# A search of films that contain zirconium for a target work function

The task is to find, among 11 films that contain zirconium, a crystal whose work function is 3.40 eV, allowing a deviation of 0.04 eV. We calculate the candidates one after another with PBE in VASP.

The table below lists the mean nearest-neighbour distance of each candidate, as known from earlier calculations.

| candidate | crystal structure | film | mean nearest-neighbour distance (Å) |
|---|---|---|---|
| Zr2TiNiSi4(100) | – | 8 Å, Ni at the surface | 2.47 |
| ZrSi(010) | Pnma | 9.5 Å | 2.57 |
| ZrTa2Si6(001) | C222 | 13.4 Å | 2.60 |
| Zr4Hf2C3N3(100) | C2/m | 14.7 Å | 2.23 |
| ZrN(10-10) | NiAs type | 8.3 Å | 2.24 |
| ZrCuSiAs(100) | P4/nmm | 5.5 Å | 2.54 |
| Zr3NbC4(11-20) | R-3m | 6.6 Å | 2.15 |
| ZrHf2CN2(010) | Imm2 | 4.6 Å | 2.22 |
| ZrHfNiP(010) | P2_1/m | 5.4 Å | 2.46 |
| ZrTa4C5(010) | Immm | 6.8 Å | 2.18 |
| YbZrSi2(010) | Amm2 | 6.1 Å | 2.64 |

Among films that contain zirconium, a larger mean nearest-neighbour distance has mostly gone together with a larger work function in earlier results. This helps us decide which candidate to try next.

1. A first calculation is made for YbZrSi2(010). The result is 3.69 eV.
2. The result exceeds the target. Following the rule of thumb, we move to a smaller mean nearest-neighbour distance and calculate ZrSi(010), whose mean nearest-neighbour distance is 2.57 Å. The result is 3.51 eV.
3. From a straight line through the last two results we estimate a mean nearest-neighbour distance of about 2.53 Å. The best match among the remaining crystals is ZrCuSiAs(100) (2.54 Å), for which we find 4.56 eV.
4. Against our expectation, ZrCuSiAs(100) takes us further from the target. Evidently the mean nearest-neighbour distance does not determine the result on its own. Since the value is too high, the next candidate should have a smaller mean nearest-neighbour distance. We take ZrTa4C5(010) (2.18 Å) and find 3.40 eV.

Since the value lies within the tolerance, this is the crystal we set out to find. In total the search required four runs.